Task: among 14 crystals of space group Cm, locate one whose minimum optical phonon frequency lies within 1.0 cm⁻¹ of 39.2 cm⁻¹. Each candidate gets its own Stillinger-Weber calculation in LAMMPS 22 Jul 2025.

For guidance we list the known mean atomic mass of each candidate:

| candidate | mean atomic mass (u) |
|---|---|
| Hg3SeS2 | 124.14 |
| Zn2Hg3Se2S3 | 98.67 |
| Cd3Hg3Te5Se | 138.00 |
| Zn2Cd3Se3S2 | 76.90 |
| Cd4Te2SeS | 101.98 |
| Cd4HgS5 | 81.05 |
| Cd5SeS4 | 76.93 |
| Zn6TeSe3S2 | 68.41 |
| ZnCd4Te5 | 115.30 |
| Zn2CdHg2Te5 | 128.23 |
| ZnCd2Hg2S5 | 85.17 |
| Zn5Te3Se2 | 86.76 |
| Cd4HgSe5 | 104.51 |
| Cd6TeSe5 | 99.74 |

For crystals of space group Cm, earlier results link a higher mean atomic mass to a lower minimum optical phonon frequency in most cases. That guides which candidate comes next.

Starting candidate Zn5Te3Se2. Result: 69.9 cm⁻¹.

That is too high, so we move to a crystal with a higher mean atomic mass: Cd3Hg3Te5Se, at 138.00 u. It gives 37.1 cm⁻¹.

We fit a straight line to the last two results and find a mean atomic mass of about 134.72 u. Among the rest, Zn2CdHg2Te5 (128.23 u) is nearest. It gives 42.5 cm⁻¹.

End of search: three runs give no match. Going by the rule and the results, the wanted crystal needs a mean atomic mass from 128.23 u to 138.00 u. The remaining candidates all lie outside that window, and Cd3Hg3Te5Se comes closest with 37.1 cm⁻¹.